Target mean nearest-neighbour distance of Al2GaInO6 (R3): scan in strain along [11-20] under uniaxial stress

Target: mean nearest-neighbour distance of Al2GaInO6 (R3) equal to 1.9120 Å (tolerance 0.0005 Å). Varied: strain along [11-20] under uniaxial stress. Method: PBEsol, VASP. Calculations are available only at -1.6, -0.8, 0, +0.8 and +1.6 %.

The search starts at 0 %, which gives 1.9108 Å. +0.8 % is chosen next. The value so far is too low, and stretching a crystal usually moves its atoms apart. The run with +0.8 % gives 1.9120 Å. The result matches 1.9120 Å within the tolerance. The search ends after two runs.